To find the share of La replaced by Pb at which LaTe (rock salt) has a maximum zone-centre vibration frequency of 120.2 cm⁻¹ (within 4.0 cm⁻¹), I ran a series of PET-OMAD-S calculations with UPET. The choice is restricted to 0, 25, 75 and 100 %, since those are the only settings at which runs can be made.

Starting at 25 %, the calculation yields 142.7 cm⁻¹. The result lies above the target, and a second run at 75 % is needed to see which way the value moves. It comes out at 122.5 cm⁻¹. That meets the target within the tolerance, so we can stop here.